# Density of ZrTiSiGe (Pm) as a function of pressure

This section determines the pressure at which the density of ZrTiSiGe (Pm) reaches 6.41 g/cm³, within 0.02 g/cm³. The question is answered by calculations with LDA in Quantum ESPRESSO 7.5. The set of permitted settings comprises 0, 3, 6, 9 and 12 GPa and nothing beyond these.

An initial calculation at 3 GPa yields 6.30 g/cm³. The result so far is too low. The relation that pressure raises the density determines the side on which the search continues, and the calculation at 9 GPa yields 6.52 g/cm³. Drawing a straight line through the two most recent runs gives an estimate of about 6.0 GPa. Of the available settings, 6 GPa lies nearest, and the run there gives 6.41 g/cm³. The value falls within the accepted tolerance, which brings the search to an end after three runs.